Among 11 films with (010) faces that contain oxygen, one with an electron affinity of 6.318 eV, to within 0.100 eV, is sought. Each candidate is calculated in turn with PBE in CP2K 2026.2. Geometries were taken from a prior relaxation with r2SCAN.

For each candidate, the band gap is known from earlier calculations:

```
candidate        crystal structure    film  band gap (eV)
YNbO4(010)                    Imm2  13.2 Å           3.75
Li3Al2GaO6(010)               C2/m  12.8 Å           3.51
Ta2O5(010)                    Cmmm  13.1 Å           0.95
LaLuO3(010)                 P2_1/m   5.6 Å           2.33
NbAlO4(010)                   Pbcn   5.6 Å           3.88
Au2O3(010)                    Fdd2  12.8 Å           0.28
NbVO5(010)                      Cm   9.2 Å           1.69
NaHO(010)                   P2_1/m   5.1 Å           2.42
Zr2HfTiO8(010)                Cmmm  10.3 Å           1.55
PbSO3(010)                  P2_1/m  10.6 Å           3.13
Y2O3(010)                     Pccn  12.1 Å           2.36
```

For films with (010) faces that contain oxygen, earlier results link the band gap to the electron affinity: where the band gap is larger, the electron affinity is mostly smaller. The choice of candidates follows this. For Ta2O5(010), the first candidate, the electron affinity comes out as 4.582 eV. This is too low, so a crystal with a smaller band gap is next: Au2O3(010), at 0.28 eV. It gives 6.293 eV. This is the crystal sought. The search took two runs.